**Matching a wanted effective hole mass within crystals of space group P3m1**

To find which of 9 crystals of space group P3m1 reaches an effective hole mass of 0.23 mₑ (within 0.03 mₑ), I ran LDA in CP2K 2026.2 on one candidate after another. Earlier calculations give the minimum direct gap of each candidate, listed in the table below.

| candidate | minimum direct gap (eV) |
|---|---|
| Al5BPN5 | 1.76 |
| MgZn2CdO4 | 0.51 |
| Si5PbC6 | 2.26 |
| ScAlBN3 | 2.62 |
| HgPbS2 | 0.84 |
| Cd4Pb2Se3S3 | 0.93 |
| Ga6In2TeSe7 | 0.36 |
| GaInS2 | 0.82 |
| Ga8Te2Se3S3 | 0.47 |

Among crystals of space group P3m1, a larger minimum direct gap has mostly gone with a larger effective hole mass in earlier results. I relied on that when picking candidates.

1. I started with Al5BPN5, which gives 0.40 mₑ.
2. Since the value is too high, the next choice is Cd4Pb2Se3S3, whose minimum direct gap is smaller at 0.93 eV. The result is 1.05 mₑ.
3. That result for Cd4Pb2Se3S3 goes against the trend, so the minimum direct gap alone doesn't decide it. I continued from this point. With the value too high, the next candidate is Ga6In2TeSe7, with a smaller minimum direct gap (0.36 eV). It yields 0.13 mₑ.
4. A linear estimate from the last two results gives a minimum direct gap of roughly 0.42 eV, so I went with Ga8Te2Se3S3 (0.47 eV), the closest left, and got 0.25 mₑ.

This is the one, and the search ends here.